Screening crystals that contain aluminium for a chosen minimum direct gap

Our goal is a crystal with a minimum direct gap of 1.05 eV, allowing 0.20 eV either way. There are 12 crystals that contain aluminium to choose from, and each calculation, done with PBEsol in Quantum ESPRESSO, covers one of them.

We start from the volume per atom of the candidates, which earlier calculations provide:

```json
[
  {"candidate": "LiZnAlF6", "structure": "P312", "volume per atom (Å³)": 10.062},
  {"candidate": "Y2Sc2AlN5", "structure": "Cm", "volume per atom (Å³)": 12.090},
  {"candidate": "ScAl3N4", "structure": "Pm-3m", "volume per atom (Å³)": 9.175},
  {"candidate": "Al2O3", "structure": "Pbcn", "volume per atom (Å³)": 8.400},
  {"candidate": "SrTiAl2O6", "structure": "R32", "volume per atom (Å³)": 10.050},
  {"candidate": "YSc2AlO6", "structure": "P-6m2", "volume per atom (Å³)": 12.113},
  {"candidate": "Al3GaSb4", "structure": "I-42m", "volume per atom (Å³)": 28.938},
  {"candidate": "ScAl3N4", "structure": "P3m1", "volume per atom (Å³)": 11.354},
  {"candidate": "BaAlGeH", "structure": "P3m1", "volume per atom (Å³)": 20.697},
  {"candidate": "Al4Sb3P", "structure": "R3m", "volume per atom (Å³)": 26.803},
  {"candidate": "ScAlN2", "structure": "Pmc2_1", "volume per atom (Å³)": 11.664},
  {"candidate": "KAlMo2O8", "structure": "P-3m1", "volume per atom (Å³)": 15.648}
]
```

This trend holds for crystals that contain aluminium in earlier results: a larger volume per atom mostly comes with a smaller minimum direct gap. It helps us decide which candidate to try.

Our first calculation is for KAlMo2O8, and it gives a minimum direct gap of 3.96 eV. That's above the target. Next is Al4Sb3P, whose volume per atom is larger at 26.803 Å³, and it gives 0.28 eV. This is too low, so a crystal with a smaller volume per atom is chosen next: BaAlGeH, with a volume per atom of 20.697 Å³. It gives 1.16 eV. This crystal fits the target, and the search is done.